**Screening crystals of space group R-3m for a target effective hole mass**

The question here is which of 11 crystals of space group R-3m has an effective hole mass of 0.72 mₑ, to within 0.04 mₑ. I calculated the effective hole mass of the candidates one after another with r2SCAN, using the unnamed code. I took the crystal structures from earlier relaxations performed with PBEsol. From earlier calculations, I compiled the minimum direct gap of all candidates, as listed below.

```
candidate    minimum direct gap (eV)
ZnPb6Se7                       0.453
CdPb3Te4                       1.048
Zr4HfO10                       4.297
ZnPb6S7                        0.580
ScInN2                         3.103
Zr4SiO10                       3.004
Mg3Zn2O5                       3.121
MgPb6Se7                       0.610
Zr2Hf2SnO10                    3.795
MgGeN2                         3.469
ZnPb6Te7                       0.816
```

I chose candidates using a trend seen in earlier results for crystals of space group R-3m: those with a larger minimum direct gap mostly also have a larger effective hole mass.

1. The search opened with MgPb6Se7, which yielded 0.13 mₑ.
2. Since the result is below the target, the next candidate was CdPb3Te4, with a larger minimum direct gap of 1.048 eV. This gave 0.22 mₑ.
3. Drawing a straight line through the two most recent points, I expect the target at a minimum direct gap of roughly 3.481 eV. I therefore calculated MgGeN2, whose minimum direct gap of 3.469 eV is the closest left, and obtained 0.68 mₑ.

This agrees with 0.72 mₑ within the tolerance, so no further candidates needed to be examined.